Among 14 crystals of space group I4/m, one with a minimum direct gap of 5.73 eV, within 0.10 eV, is sought. The minimum direct gap is calculated for one candidate at a time at the HSE06@PBE level with GPAW. All calculations were carried out on structures previously relaxed with PBE. For every candidate, the mean atomic mass is already available and is listed below.

```
candidate   mean atomic mass (u)
Cs2ZnSnBr6                 92.93
Ga2Te5                    111.06
MgMoPb2O6                  63.06
Cs2SrZnBr6                 89.82
Sr2TaBiO6                  66.12
Sr2TaGaO6                  52.19
Sr2YSbO6                   48.19
Sr2ZrSnO6                  48.12
Sr2HfPbO6                  65.69
PbZrO3                     69.28
HfCd2SnO6                  61.80
Ba2TaBiO6                  76.06
Ca2TaBiO6                  56.61
Sr2ZrHfO6                  54.09
```

For crystals of space group I4/m, it is known from earlier results that the minimum direct gap is mostly smaller where the mean atomic mass is higher. This relation is applied when candidates are chosen.

PbZrO3 is calculated first and gives 3.52 eV. The value falls short of the target, so a candidate with a lower mean atomic mass is chosen. For Sr2YSbO6 (48.19 u), 5.42 eV is obtained. A lower mean atomic mass is sought next because the value is too low, and Sr2ZrSnO6, with a mean atomic mass of 48.12 u, gives 5.70 eV. With this value, the target of 5.73 eV is reached, and this crystal was taken as the answer after three runs.